The aim is to locate the pressure for which the density of Sr2ZrTiO6 (P4/mmm) comes to 5.382 g/cm³ within 0.020 g/cm³, using PBE in VASP 6.6.1. Only 0, 5, 10 and 15 GPa are available as settings for the runs.

Starting at 0 GPa, the calculation yields 5.089 g/cm³. At this point the result is too low. We know that pressure raises the density, so the search moves to 5 GPa, and that run gives 5.240 g/cm³. From a straight line through the last two runs, the target should be met at around 9.7 GPa. The closest setting is 10 GPa, and it gives 5.379 g/cm³. The result is within the tolerance, which ends the search after three runs.